Using PBE in VASP 6.6.1, we seek the share of In replaced by Ga for which the shear modulus of InP (zinc blende) comes to 44.5 GPa, allowing a tolerance of 1.0 GPa. Because the runs could be performed only at 0, 25, 50, 75 and 100 %, the search for the wanted value is restricted to these settings.

Starting at 0 %, the calculation returns 31.4 GPa. With the first run at a limit of the range and its value too low, the search could move in one direction only. It turned next to 50 %, and the result was 39.2 GPa. Following a linear estimate of about 84 % from the last two runs, we take the closest available setting, 75 %, which gives 44.4 GPa. This lies within the tolerance, so the search ends here.